Task: find the pressure that brings the density of HfSnSe4 (P-3m1) to 7.361 g/cm³. The result may deviate by 0.040 g/cm³. We compute with rev-vdW-DF2 in CP2K. Only the following settings can be computed: 0, 1.5, 3 and 6 GPa.

A run at 1.5 GPa comes first. It returns 6.743 g/cm³. The value so far is too low. We know that pressure raises the density. The next setting is therefore 6 GPa. It gives 7.345 g/cm³. The result is close enough to 7.361 g/cm³. No further run is needed.